Band gap across crystals of space group P4mm: search for a target value

This search goes through 9 crystals of space group P4mm, calculating the band gap of each in turn with PBEsol in GPAW, until one reaches 2.407 eV within 0.100 eV. Before the calculations, each structure was relaxed with r2SCAN.

The table below lists the mean atomic mass of each candidate, which is already known.

| candidate | mean atomic mass (u) |
|---|---|
| VPbO3 | 61.23 |
| NaPb2BiO6 | 74.24 |
| Sr2HfTiO6 | 49.76 |
| NaZr2BiO6 | 51.04 |
| Ta3W3N4 | 115.04 |
| Ba2HfTiO6 | 59.70 |
| SnPbCl2F2 | 72.47 |
| SnPbI2F2 | 102.95 |
| SnPbBr2F2 | 87.29 |

For crystals of space group P4mm, a higher mean atomic mass has mostly gone with a smaller band gap in earlier results. The choice is guided by that.

For Sr2HfTiO6, the first candidate, the band gap is 2.535 eV.

With the value too high, NaZr2BiO6 is tried next for its higher mean atomic mass of 51.04 u. Result: 2.802 eV.

The result for NaZr2BiO6 moved away from the target, against the rule of thumb, so mean atomic mass is not all that counts. The search goes on. With the value too high, Ba2HfTiO6 is tried next for its higher mean atomic mass of 59.70 u. Result: 2.409 eV.

This is the crystal that was looked for. It meets 2.407 eV, and the search needed three runs.